### Which strain along [110] under uniaxial stress gives ZrTi2Pb3O9 (P4mm) the density we want?

For ZrTi2Pb3O9 (P4mm), the aim is a density of 7.34 g/cm³, within 0.01 g/cm³. The question is what strain along [110] under uniaxial stress gets there, and SevenNet-l3i5 calculations in SevenNet answer it. The search is confined to 0, +1, +2 and +3 %, as these are the only settings at which runs can be made.

A first calculation is made at 0 %. It returns 7.27 g/cm³.

With the first run at a limit of the range and its value too low, the remaining candidates all lie on one side. Trying +1 % next gives 7.34 g/cm³. Close enough: the search is complete.